At which biaxial strain in the (001) plane does the maximum atomic spin moment of KLaRu2O6 (P4/mmm) reach 0.263 μB, within 0.020 μB? This was determined with PBEsol calculations in VASP. At -2.25, -1.5, -0.75 and 0 %, and at no other setting, runs could be performed.

At -2.25 %, the initial value is 0.625 μB. At the outermost setting the value already exceeded the target, which leaves settings on one side only. Of these, -0.75 % is run next, with a result of 0.261 μB. The result meets the target of 0.263 μB within the tolerance, which ends the search.